The aim here is to find at which pressure the density of ScAlBi2O6 (P4/mmm) comes to 8.775 g/cm³, within 0.030 g/cm³. I answer this with r2SCAN calculations in VASP 6.6.1. Calculations can be carried out only at the following settings: 0, 4, 8 and 16 GPa.

My first run used 0 GPa and gave a value of 8.141 g/cm³. It is known that pressure raises the density. As my value so far was too low, I moved to 8 GPa, where the calculation gave 8.475 g/cm³.

From a linear estimate through the last two points, the target should lie at roughly 15.2 GPa. I chose 16 GPa as the nearest available setting, which gave 8.771 g/cm³. The result agrees with the target within the tolerance, and the search was complete after three runs.